Which of 10 crystals that contain barium comes to a band gap of 2.33 eV, within 0.20 eV, was determined through successive HSE06@PBE calculations in GPAW 26.7.0, one candidate per run. The crystal structures used in these calculations had previously been relaxed with PBEsol.

The table below gives the known mean atomic mass of every candidate.

```
candidate   structure  mean atomic mass (u)
BaSrHf2O6       Fm-3m                  67.8
BaSrHfPbO6      F-43m                  70.7
BaSr3Te4        Pm-3m                 113.8
BaSrIN            R3m                  91.5
Ba2CdAs2       Cmc2_1                 107.4
BaIn2P2      P6_3/mmc                  85.8
BaSrF4           R-3m                  50.2
Ba3P6N8O6         P-3                  35.0
BaHfN2            R3m                  86.0
BaSrZnTeO6      F-43m                  51.4
```

Earlier results for crystals that contain barium show that those with a higher mean atomic mass mostly have a smaller band gap, and this trend guided the choice.

For BaSrF4, the first crystal calculated, the band gap is 8.86 eV.

This is too high, so a crystal with a higher mean atomic mass is taken next: BaSr3Te4, with a mean atomic mass of 113.8 u. It gives 2.30 eV.

Its result meets the target of 2.33 eV within the tolerance, which identifies it as the crystal sought.